# Pressure as a control parameter for the volume per atom of MgZnO2 (P3m1)

At which pressure does the volume per atom of MgZnO2 (P3m1) reach 11.90 Å³, within 0.09 Å³? This section answers the question with PW91 calculations in SIESTA. Calculations are available only at 0, 4, 8 and 16 GPa.

The first run, at 0 GPa, gives 12.29 Å³. So far the value is too high. It is known that pressure lowers the volume per atom. The next run accordingly used 8 GPa and obtained 11.59 Å³. From a linear estimate through the last two points, the target lies at about 4.5 GPa. The next run therefore uses 4 GPa and gives 11.92 Å³. The value falls within the tolerance, which ends the search after three runs.